For LaZn2 (P6/mmm), we search for the pressure that brings the change in volume per atom to -3.3 %, allowing a deviation of 0.2 %. All runs use PBEsol in VASP. Only the following settings are available for runs: 1, 2, 3 and 4 GPa.

We begin at 4 GPa and obtain -6.0 %. An initial calculation at the limit of the range gave a value below the target. Only settings in one direction are therefore left, and 3 GPa follows with -4.7 %. From a straight line through the last two points we estimate 1.9 GPa. The closest setting available is 2 GPa, giving -3.3 %. This is within the tolerance, so 2 GPa is our answer, with a value of -3.3 % after three runs.

The runs discussed so far are summarised below, in the sequence in which they were performed.

| pressure (GPa) | change in volume (%) |
|---|---|
| 4 | -6.0 |
| 3 | -4.7 |
| 2 | -3.3 |